## Using the biaxial strain in the plane normal to [001] to reach a given shortest interatomic distance for Ge (diamond)

For Ge (diamond), which biaxial strain in the plane normal to [001] gives a shortest interatomic distance of 2.482 Å, to within 0.001 Å? Calculations with PBE, run in the unnamed code, will tell us. The runs are restricted to -3, -2.5, -2, -1.5, -1, -0.5, 0, +0.5, +1.5, +2, +2.5 and +3 %, and no other settings can be used.

A first run at 0 % yields 2.495 Å. Our value is too high. It is known that stretching a crystal usually moves its atoms apart, so the search continues with −2 %. This gives 2.474 Å.

Between −2 % and 0 % lies the target, so we run at −1 % and get 2.484 Å. The results at −2 % and −1 % bracket the target. A run at −1.5 %, in between, gives 2.479 Å. Although 2.482 Å falls between the results for −1.5 % and −1 %, neither is close enough, and there is no setting between them to try. We therefore report −1 %, at 2.484 Å, as the closest. Interpolating linearly between the two suggests the target would be reached at about −1.20 %.